The question for Ga2BP3 (Imm2) is which pressure puts its band gap at 0.968 eV, allowing 0.020 eV either way. We find out with r2SCAN calculations in VASP 6.6.1. Only the settings 0, 5, 10 and 20 GPa were available for the calculations.

The first run, at 0 GPa, gives 1.046 eV.

Because the starting setting was already at the edge of the range, a result that is too high leaves the search with only one direction to move in. Trying 10 GPa next gives 0.893 eV.

Going by a straight line through the last two runs, the target lies at about 5.1 GPa. So the next run is at 5 GPa, the nearest possible setting, which gives 0.970 eV.

That is close enough to the target of 0.968 eV, and the search stops after three runs.